A survey of films that contain nitrogen in search of a wanted density of states near the Fermi level

The task is to pick, from 11 films that contain nitrogen, a crystal with a density of states near the Fermi level of 0.32 states/eV per atom within 0.02 states/eV per atom. We calculate the density of states near the Fermi level with r2SCAN in VASP 6.6.1, one candidate at a time.

Earlier calculations give the mean nearest-neighbour distance for every candidate, as listed in the following table.

```
candidate,crystal structure,film,mean nearest-neighbour distance (Å)
ScCu2IN2(11-20),P-6m2,6.5 Å,2.074
HfTi3N2(010),Amm2,3.5 Å,2.053
Ta3CN2(010),Amm2,4.5 Å,2.003
Zr2NbCN2(010),Imm2,6.8 Å,2.199
HfMoN2(11-20),P-6m2,4.4 Å,2.098
InN(001),rock salt,7.0 Å,2.314
ZrN(001),rock salt,6.8 Å,2.230
Zr2HfN3(010),Immm,4.5 Å,2.216
ZrV2N3(10-10),P-3m1,7.8 Å,1.978
TaWN2(100),Imm2,5.8 Å,2.098
VMoN2(10-10),P-3m1,9.6 Å,2.033
```

For films that contain nitrogen, a larger mean nearest-neighbour distance mostly goes with a lower density of states near the Fermi level, as earlier results show. We use this to choose among the candidates. We begin with InN(001), which gives 0.12 states/eV per atom. This is too low, so we turn to a crystal with a smaller mean nearest-neighbour distance: Zr2HfN3(010), with 2.216 Å. It gives 0.40 states/eV per atom. Joining the two most recent results by a straight line, the target should lie at a mean nearest-neighbour distance of roughly 2.244 Å. We therefore try ZrN(001) (2.230 Å) and obtain 0.32 states/eV per atom. This is the crystal we wanted, and the search ended after three runs.